## Search for the biaxial strain in the (010) plane that gives Zr3HfC4 (C2/m) the wanted volume per atom

Here the question is at what biaxial strain in the (010) plane the volume per atom of Zr3HfC4 (C2/m) comes to 13.06 Å³ within 0.05 Å³, and it is answered by SevenNet-l3i5 calculations run in SevenNet. Only the settings -3, -1.5, 0, +1.5 and +3 % were accessible in the calculations.

Starting at −3 %, the calculation yields 12.50 Å³.
The value obtained so far is too low. Since stretching a crystal usually gives it more volume, the next run uses −1.5 %, which gives 12.76 Å³.
Next, 0 % is chosen as the available setting nearest to +0.2 %, where a straight line through the last two results meets the target. It gives 13.04 Å³.
The search stops at 0 %, which gives 13.04 Å³ and so meets the target.